### Locating the share of Zn replaced by Mg at which Zn2SiSnO6 (R3) reaches a set band gap

Question: at which share of Zn replaced by Mg does the band gap of Zn2SiSnO6 (R3) reach 3.298 eV, within 0.050 eV? We answer it with calculations using RPBE in SIESTA. All structures were first relaxed with PBEsol. The calculations here then started from them. The available settings are 0, 25, 50, 75 and 100 %. There are no runs at any other setting.

The first calculation, at 100 %, yields 3.649 eV. Too high at an extreme setting means the search can only move one way. The next run uses 50 % and returns 3.049 eV. On a straight line through the last two results, the target sits at about 71 %. At 75 %, the nearest setting, we get 3.276 eV. That meets the target of 3.298 eV within the tolerance, which ends the search.